Which of 8 crystals of space group P2_1 that contain sulfur has a formation energy of -0.356 eV/atom, to within 0.050 eV/atom? To answer this, candidates are calculated one after another with PBEsol in Quantum ESPRESSO.

The mean atomic mass of each candidate is already known and is listed below.

| candidate | mean atomic mass (u) |
|---|---|
| Co2GeSeS2 | 55.60 |
| WMoS6 | 59.02 |
| Na3PSe2S2 | 40.25 |
| Fe2SbAsS2 | 62.08 |
| Pd2TeSe2S | 88.41 |
| Cu4SeSO2 | 49.65 |
| NbInS2O2 | 50.64 |
| Li2H2SO5 | 12.80 |

Earlier results for crystals of space group P2_1 that contain sulfur show that those with a higher mean atomic mass mostly have a higher formation energy. This guides the choice of candidates. The first calculation, for NbInS2O2, gives -1.496 eV/atom. Since the result is too low, the search moves to a higher mean atomic mass. The candidate Pd2TeSe2S, whose mean atomic mass is 88.41 u, gives -0.245 eV/atom. The value is above the target. A lower mean atomic mass is therefore sought, and WMoS6 (59.02 u) is calculated next, giving -0.368 eV/atom. This result matches the target within the tolerance, so the crystal is the one being looked for. The search required three runs.